To find which of 13 crystals of space group P2/m reaches a maximum zone-centre phonon frequency without LO shift of 861.3 cm⁻¹ to within 20.0 cm⁻¹, candidates were calculated in turn using PBE as implemented in VASP. Values of the volume per atom from earlier calculations are available for all candidates and are given in the table.

| candidate | volume per atom (Å³) |
|---|---|
| RuOsAs4 | 17.308 |
| TaW2Mo | 16.383 |
| ZnGaS2Cl | 21.267 |
| ZrNb5 | 18.788 |
| LaScF6 | 15.226 |
| TaW3 | 16.567 |
| LaSc2AlN4 | 12.912 |
| Si2GeSnO8 | 9.527 |
| AlCu2Pt | 13.562 |
| Pb4TeSeS2 | 29.821 |
| Sc2AlInN4 | 11.201 |
| ZrW2Mo | 17.165 |
| TaNbMo2 | 16.852 |

In earlier results for crystals of space group P2/m, the maximum zone-centre phonon frequency without LO shift mostly falls as the volume per atom rises, and this relation guided which candidate came next.

Starting with Sc2AlInN4, the calculation gives a maximum zone-centre phonon frequency without LO shift of 661.0 cm⁻¹.

Too low a value calls for a smaller volume per atom, so Si2GeSnO8, with 9.527 Å³, follows and gives 861.9 cm⁻¹.

Its result meets the target of 861.3 cm⁻¹ within the tolerance, which identifies it as the crystal sought.